## Selecting from crystals with the Heusler structure that contain gold by maximum zone-centre phonon frequency without LO shift

Which of 8 crystals with the Heusler structure that contain gold has a maximum zone-centre phonon frequency without LO shift of 210.5 cm⁻¹, within 4.0 cm⁻¹? We calculated the maximum zone-centre phonon frequency without LO shift with PBEsol in SIESTA 5.4.2, one candidate at a time. The table below lists the mean nearest-neighbour distance of each candidate from earlier calculations.

| candidate | mean nearest-neighbour distance (Å) |
|---|---|
| MnAlAu2 | 2.74 |
| ScGa2Au | 2.81 |
| AlCu2Au | 2.61 |
| Zn2NiAu | 2.60 |
| ScAuPb2 | 3.12 |
| HfGaAu2 | 2.83 |
| CdAg2Au | 2.83 |
| ScAg2Au | 2.83 |

Earlier results for crystals with the Heusler structure that contain gold show that those with a larger mean nearest-neighbour distance mostly have a lower maximum zone-centre phonon frequency without LO shift. We used this to guide the choice.

ScAuPb2 was calculated first. It gives 144.4 cm⁻¹. The value is too low. The next candidate, HfGaAu2, has a smaller mean nearest-neighbour distance of 2.83 Å and gives 133.2 cm⁻¹. HfGaAu2 does not follow the rule of thumb, since its result lies further from the target. The mean nearest-neighbour distance is not the only factor. To raise the result, we chose Zn2NiAu, whose mean nearest-neighbour distance is smaller (2.60 Å). This gives 208.5 cm⁻¹. The result lies within the tolerance. This crystal is the one sought for a target of 210.5 cm⁻¹, found after three runs.